### How to search crystals that contain aluminium for a target Young's modulus

The task is to pick, from 9 crystals that contain aluminium, a crystal whose Young's modulus is 167.8 GPa, give or take 5.0 GPa. Each candidate is calculated in turn with SevenNet-l3i5, using SevenNet.

For each candidate, the volume per atom is already known from earlier calculations. The table that follows lists them.

```
candidate    structure  volume per atom (Å³)
Al10WMo           P312                15.472
TiAl2Mo3C2        P3m1                13.621
Al3BSb2As2        Pmm2                24.226
Al5Ni2        P6_3/mmc                14.202
Al4CoNi2Rh        Pmmm                12.519
YSc4AlIn2N8         Pm                12.023
Al4Fe2CoRh      P4/mmm                12.320
TaAlO4            Pnc2                10.400
Al6CoCu2Ag        P3m1                15.400
```

Among crystals that contain aluminium, a larger volume per atom mostly goes together with a lower Young's modulus, as earlier results show. This gives us a useful hint for choosing the next candidate.

First we take Al5Ni2, for which the Young's modulus is 100.5 GPa. Since the value is too low, a crystal with a smaller volume per atom is chosen next. This is TaAlO4, with 10.400 Å³, and it gives 220.0 GPa. A straight line through the last two results puts the target at a volume per atom of about 12.061 Å³. Of the candidates left, YSc4AlIn2N8 comes nearest, with 12.023 Å³, and it gives 227.3 GPa. The result for YSc4AlIn2N8 moved away from the target, against the rule of thumb. So the volume per atom is not all that matters here. We continue the search. Since the value exceeds the target, the next candidate should have a larger volume per atom. The calculation for TiAl2Mo3C2, whose volume per atom is 13.621 Å³, gives 169.7 GPa. Because this result is within the tolerance, this crystal is the one we were looking for.